One at a time, 8 crystals that contain titanium are calculated with PET-OMAD-S in UPET until one has a shear modulus of 142.27 GPa, within 4.00 GPa. Known values of formation energy from earlier calculations:

| candidate | structure | formation energy (eV/atom) |
|---|---|---|
| TiTa4Mo5 | P4/mmm | -0.14 |
| Ti3Nb3Al2C4 | P3m1 | -0.75 |
| TiTa5Si3C3 | Cm | -0.47 |
| HfTi4CN4 | R3m | -1.76 |
| ZrTiC2 | C2/m | -0.86 |
| TiNbSiGe | Pmmm | -0.45 |
| TiInAu2 | Heusler | -0.33 |
| TiTaNbRu3 | Pmm2 | -0.41 |

The choice is guided by earlier results for crystals that contain titanium: where the formation energy is higher, values of shear modulus are mostly lower.

The search starts with TiTa5Si3C3: 72.24 GPa. That is too low, so a crystal with a lower formation energy comes next: HfTi4CN4, with -1.76 eV/atom. It gives 164.88 GPa. This is above the target. A candidate with a higher formation energy should help, and ZrTiC2 has one, at -0.86 eV/atom. Its result is 153.35 GPa. The value is too high, so Ti3Nb3Al2C4 is tried next for its higher formation energy of -0.75 eV/atom. It gives 117.16 GPa. After four runs, the search ends without a match. The formation energy sought lies between -0.86 eV/atom and -0.75 eV/atom, and none of the remaining candidates has a value there. The nearest was ZrTiC2's, at 153.35 GPa.